### Finding a crystal with a given bulk modulus among crystals of space group C2/m that contain magnesium

Target bulk modulus 36.7 GPa, tolerance 2.0 GPa, among 9 crystals of space group C2/m that contain magnesium. Calculations one candidate at a time, PBEsol in VASP.

Candidates and their mean nearest-neighbour distance from prior calculations:

| candidate | mean nearest-neighbour distance (Å) |
|---|---|
| MgTiO3 | 1.8959 |
| Rb2LuYMg8Sb8 | 2.9071 |
| Mg3BiSb | 2.8985 |
| MgCd2C3N6 | 1.5020 |
| Mg | 3.1488 |
| Mg2HgC3N6 | 1.4913 |
| MgAs2O6 | 1.7408 |
| Ca2MgC3N6 | 1.5151 |
| Mg3SbAs | 2.7166 |

For crystals of space group C2/m that contain magnesium, mean nearest-neighbour distance and bulk modulus have mostly moved in opposite directions in earlier results: a larger mean nearest-neighbour distance, a lower bulk modulus. Candidates are picked accordingly.

Run 1: Rb2LuYMg8Sb8. Result 41.5 GPa.

Since the value is above the target, Mg follows, with its larger mean nearest-neighbour distance of 3.1488 Å. It gives 37.7 GPa.

The target was 36.7 GPa, and this crystal meets it. Search stopped after two runs.